At what pressure would the lattice parameter c of Cd3Cu3P4 (P-42m) reach 5.44 Å, within 0.01 Å? Calculations with PET-OMAD-S in UPET 0.3.1 were used to find out. Only a fixed set of settings was available for the simulations: 0, 2, 4, 6 and 8 GPa.

The search began at 0 GPa, which gave 5.63 Å. The value so far was too high. Since pressure usually shortens the lattice parameters, the next run used 2 GPa, which gave 5.58 Å. Fitting a straight line to the last two runs gave an estimate of about 7.6 GPa. The closest available setting was 8 GPa, and it yielded 5.44 Å. This matched 5.44 Å closely enough, and the search was complete.